The question addressed here was at which biaxial strain in the (001) plane the in-plane stress of NaLaZr2O6 (I-42m) would equal -5.72 GPa to within 0.50 GPa. It was answered with PBE calculations in GPAW. The grid of settings comprised -2, -1, +1 and +2 % only.

The initial setting was +1 %, giving 2.63 GPa. The run so far had given a value that was too high. The next setting, -2 %, was taken on the side indicated because more stretching needs more tensile stress. It yielded -5.79 GPa. This agreed with the target of -5.72 GPa within the tolerance, and no more runs were needed after two runs. Between the runs, interpolation gave about -1.98 % as the setting for exactly -5.72 GPa.